The aim is to find the biaxial strain in the (11-20) plane at which the density of Zn3CdSe2S2 (R3m) reaches 4.85 g/cm³, within 0.01 g/cm³. Calculations with PBEsol in the unnamed plane-wave code are used. Runs can be made at -1.2, 0, +1.2 and +2.4 % and at no other settings.

A first run at 0 % gives 4.99 g/cm³. The result so far is too high. The search continues on the side indicated by the fact that stretching a crystal usually lowers its density, with +1.2 % giving 4.92 g/cm³. A straight line through the two latest results meets the target near +2.4 %, so +2.4 % is run next. It gives 4.84 g/cm³. This satisfies the target within tolerance, and the search ends.